Question: which biaxial strain in the (0001) plane brings the minimum direct gap of GaInCu2O4 (P-3m1) to 0.889 eV, within 0.005 eV? We use PBE calculations in FLEUR to find out. Pick the setting from this list: -2.4, -1.2, 0, +1.2 and +2.4 %. Other values cannot be run.

At -2.4 %, the first run gives 0.898 eV.

The result of the first run, at an end setting, is too high. This leaves settings on one side only. So 0 % is the next choice. It gives 0.838 eV.

The target lies between the results at -2.4 % and 0 %. So we try -1.2 %, which lies between them. The result is 0.873 eV.

The search ends without a match. The results for -2.4 % and -1.2 % enclose 0.889 eV, but both miss the tolerance. We report -2.4 %, which gives 0.898 eV. A straight line between the two points gives roughly -2.0 %.